We seek the biaxial strain in the (001) plane for which the calculated maximum atomic spin moment of Fe2Ni (C2/m) equals 2.398 μB within 0.005 μB. All runs use PBEsol in VASP. Only the settings -1, -0.5, 0, +0.5 and +1 % can be computed.

The search starts at +0.5 %. The result there is 2.466 μB. The value is too high. To learn which way it moves, a second run is made at +1 %, and the result is 2.497 μB. A straight line through the last two points puts the target near -0.60 %. We run at -0.5 %, the nearest available setting, and obtain 2.412 μB. The change was in the right direction but too small. Going on to -1 % gives 2.386 μB. Thus no setting qualifies. The target of 2.398 μB is bracketed by -1 % and -0.5 %, adjacent in the list of settings, and both fall outside the tolerance. Closest: -1 %, with 2.386 μB. Linear interpolation between the two results: about -0.77 %.